**Which of the crystals that contain cobalt meets the elastic constant C11 requirement**

The goal is an elastic constant C11 of 199.53 GPa, within 9.00 GPa, and the candidates are 8 crystals that contain cobalt. Calculations with PET-OMat-S in UPET 0.3.1 are done for one candidate at a time.

For each candidate, the volume per atom has been calculated before. These values are collected in the table below.

| candidate | volume per atom (Å³) |
|---|---|
| CoCu3Ag (I4mm) | 12.87 |
| Al2Co3Cu3 (R-3m) | 11.83 |
| Fe2CoNi (R-3m) | 11.24 |
| TiTaCo9W (P3m1) | 11.67 |
| In2CoNiCu2 (P-6m2) | 14.60 |
| CaLi9Co2 (P6/mmm) | 17.68 |
| Fe5CoSe6 (P-3m1) | 16.44 |
| CoNi7Si4 (P-3m1) | 10.89 |

Among crystals that contain cobalt, a larger volume per atom has mostly gone together with a lower elastic constant C11 in earlier results, and the search uses this to choose the next candidate.

1. The search begins with CaLi9Co2. Its elastic constant C11 is 40.31 GPa.
2. That is too low. A candidate with a smaller volume per atom is needed, so CoCu3Ag (12.87 Å³) comes next and gives 212.36 GPa.
3. That is too high. A candidate with a larger volume per atom is needed, so In2CoNiCu2 (14.60 Å³) comes next and gives 155.42 GPa.

Summary of the search: no match was found. The volume per atom of the wanted crystal is expected to lie between 12.87 Å³ and 14.60 Å³, based on the values obtained so far and the selection rule. The untried candidates all fall outside this range. The closest computed value is 212.36 GPa, for CoCu3Ag.